**ZrTiSi2 (Pmmm): pressure required for a target Fermi velocity**

At which pressure does the Fermi velocity of ZrTiSi2 (Pmmm) come to 5.120 ×10⁵ m/s, within 0.040 ×10⁵ m/s? This is determined with LDA (VWN) in FLEUR MaX-R8.1. Before the calculations, each structure was relaxed with r2SCAN. Runs exist for 0, 4, 8, 12 and 16 GPa and for no other setting.

At 8 GPa, the first run yields 4.978 ×10⁵ m/s.

Too low, but with one run the direction is unknown. A second run at 4 GPa gives 4.794 ×10⁵ m/s.

A straight line through the last two runs reaches the target at about 11.1 GPa. The nearest available setting, 12 GPa, gives 5.128 ×10⁵ m/s.

The target of 5.120 ×10⁵ m/s is thus met within tolerance, after three runs.

The runs described above are summarized in the following table, in order of execution.

| pressure (GPa) | mean Fermi velocity (×10⁵ m/s) |
|---|---|
| 8 | 4.978 |
| 4 | 4.794 |
| 12 | 5.128 |